The candidates are 8 crystals of space group R3m. The goal is a band gap of 1.838 eV, within 0.070 eV. We calculate the band gap of one candidate after another, with PBE in FLEUR MaX-R8.1. Before these calculations, the structures were relaxed with PBEsol.

The table below gives the known mean atomic mass of each candidate.

| candidate | mean atomic mass (u) |
|---|---|
| CrAgTeSe | 91.61 |
| In5As2P3 | 81.69 |
| Al2AsP | 39.96 |
| Zn4CdS5 | 53.42 |
| Li4ZnAg2Ge | 47.69 |
| Hg2TeSe | 151.94 |
| BePbSeS | 81.81 |
| YAlN2 | 35.98 |

For crystals of space group R3m, those with a higher mean atomic mass mostly have a smaller band gap. This guides the choice. Start with Li4ZnAg2Ge. The result is 0.000 eV. Too low. Next is YAlN2, whose mean atomic mass is lower (35.98 u). The result is 1.877 eV. This crystal matches the target. The search ends.